# Matching a set density among crystals of three elements

Target: a density of 4.6 g/cm³, within 0.2 g/cm³, among 9 crystals of three elements. Candidates are run one by one with LDA in VASP 6.6.1.

The candidates and their known mean atomic masses:

| candidate | mean atomic mass (u) |
|---|---|
| ZrNbN2 (P4/mmm) | 53.04 |
| Cd5SeS4 (I4/mmm) | 76.93 |
| W3Si5Ge (Cm) | 84.95 |
| ScAlN2 (Fd-3m) | 24.99 |
| GaAlAs2 (P-4m2) | 61.64 |
| NaNbO3 (Pna2_1) | 32.78 |
| CoSiC (half-Heusler) | 33.01 |
| MgZn2O3 (Cm) | 33.84 |
| Cd4CuPt (P4/mmm) | 118.04 |

Earlier results show a pattern for crystals of three elements. Those with a higher mean atomic mass mostly also have a higher density, which guides the next pick.

For CoSiC, the first candidate, the result is 5.5 g/cm³. Too high, so next is ScAlN2, with its lower mean atomic mass (24.99 u). It comes out at 4.3 g/cm³. Joining the last two results by a straight line points to a mean atomic mass of about 26.99 u. Among the rest, NaNbO3, at 32.78 u, is closest. Its result is 4.8 g/cm³. That matches the target of 4.6 g/cm³, so this is the crystal sought. The search ends after three runs.